This search looked for a crystal among 9 crystals of two elements with a maximum zone-centre phonon frequency without LO shift of 579.0 cm⁻¹, within 10.0 cm⁻¹. The maximum zone-centre phonon frequency without LO shift was computed one candidate at a time, with revPBE in VASP 6.6.1. For each candidate, the mean nearest-neighbour distance was known from earlier calculations. The values were as follows.

```
candidate,structure,mean nearest-neighbour distance (Å)
NbGe2,I4/mmm,2.795
AlRh,WC type,2.565
Si2Ge,P3m1,2.406
Cu2O,Pn-3m,1.883
AlAg,WC type,2.825
WMo,CsCl type,2.749
Si5Ge,Imm2,2.384
CuCl,wurtzite,2.370
VIr,P4/mmm,2.686
```

Earlier results for crystals of two elements showed that those with a larger mean nearest-neighbour distance mostly had a lower maximum zone-centre phonon frequency without LO shift, and this was used to guide the choice of candidates.

1. The first calculation was for NbGe2, and the result was 209.8 cm⁻¹.
2. Since the result was below the target, I moved to a smaller mean nearest-neighbour distance and took Cu2O (1.883 Å). This gave 585.4 cm⁻¹.

The result was within the tolerance, so this crystal was the one looked for.